The question is which of 11 crystals of space group P-4m2 that contain oxygen has a maximum zone-centre phonon frequency without LO shift of 679.2 cm⁻¹, within 8.0 cm⁻¹. The maximum zone-centre phonon frequency without LO shift is calculated with r2SCAN in the unnamed code, one candidate at a time. Earlier calculations have already provided the volume per atom of every candidate, summarised in the table that follows.

| candidate | volume per atom (Å³) |
|---|---|
| HfGeO4 | 10.5 |
| Zn3CdO4 | 12.8 |
| YNbO4 | 11.5 |
| HfTiO4 | 10.5 |
| YTaO4 | 11.4 |
| Al2O3 | 10.1 |
| Gd2O3 | 16.3 |
| ZnCdO2 | 13.9 |
| ZrHfO4 | 11.2 |
| LuTaO4 | 11.1 |
| MgZnO2 | 11.8 |

Earlier results for crystals of space group P-4m2 that contain oxygen show that those with a larger volume per atom mostly have a lower maximum zone-centre phonon frequency without LO shift, and this guides the choice of candidates.

1. The first candidate is HfTiO4, with a calculated maximum zone-centre phonon frequency without LO shift of 701.9 cm⁻¹.
2. As the result is too high, the search moves to a larger volume per atom and takes LuTaO4 (11.1 Å³), which comes out at 674.9 cm⁻¹.

This result lies within the tolerance, and the crystal is the one sought.